For W2Mo2SeS7 (single layer), we search for the biaxial strain in its plane at which the mean nearest-neighbour distance equals 2.4302 Å within 0.0007 Å. All runs use PBE in CP2K 2026.2. The set of possible settings consists of 0, +0.5, +1 and +2 % and nothing in between.

We start at +1 % and obtain 2.4336 Å. We know that stretching a crystal usually moves its atoms apart. With the current value too high, this points to +0.5 %, which yields 2.4301 Å. With this run the target 2.4302 Å is met within the tolerance. The search is complete after two runs.